Which of 12 films that contain hafnium has an electron affinity of 2.32 eV, within 0.10 eV? We calculate the electron affinity for one candidate at a time, with PBEsol in Quantum ESPRESSO.

The table below shows the band gap for each candidate, taken from earlier calculations.

```
candidate,crystal structure,film,band gap (eV)
Cs2HfS3(010),P2_1/m,3.9 Å,2.48
Hf2AgN3(11-20),R-3m,6.5 Å,1.69
Hf3SiO8(100),Cmmm,9.9 Å,1.84
Hf2NiPtSn2(11-20),R3m,4.4 Å,0.29
Hf2N2O(101),I4/mmm,11.2 Å,2.36
SrHfO3(001),Pnma,5.7 Å,3.29
Hf3Se2O4(100),–,"8 Å, Se at the surface",0.79
ZrHfO4(010),P2_1/m,7.2 Å,3.55
HfTiO4(100),I-4m2,7.8 Å,3.05
Sr2HfTiO6(100),I4/m,8.4 Å,3.02
Hf3Sn3S4O8(010),–,"7 Å, S at the surface",1.29
Hf3S2O4(001),–,"8 Å, S at the surface",1.67
```

Earlier data on films that contain hafnium show a trend. Those with a larger band gap mostly have a smaller electron affinity. We let this trend guide the search.

Hf3Se2O4(100) goes first. It gives 4.90 eV. Above the target. Next comes Sr2HfTiO6(100), with a larger band gap of 3.02 eV. It gives 3.13 eV. The result lies above the target. The next candidate needs a larger band gap. We take ZrHfO4(010) (3.55 eV) and get 2.30 eV. That matches the target of 2.32 eV, and we stop here after three runs.